## Locating the pressure at which Ta2O5 (C2/c) attains a required lattice parameter b

The aim here is to find the pressure for which Ta2O5 (C2/c) has a lattice parameter b of 4.82 Å, to within 0.01 Å. Calculations were carried out with UPET 0.3.1 at the PET-OMAD-S level. Runs are available at 0, 3, 6 and 9 GPa and at no other settings.

We began at 0 GPa, which yields 4.86 Å. Given that pressure usually shortens the lattice parameters, and that the value found so far is too high, the search continues at 6 GPa. The result there is 4.78 Å. The last two values, joined by a straight line, point to about 3.0 GPa. Since 3 GPa is the closest available setting, it was used next and gives 4.82 Å. This meets the target within the tolerance, and the search is therefore complete.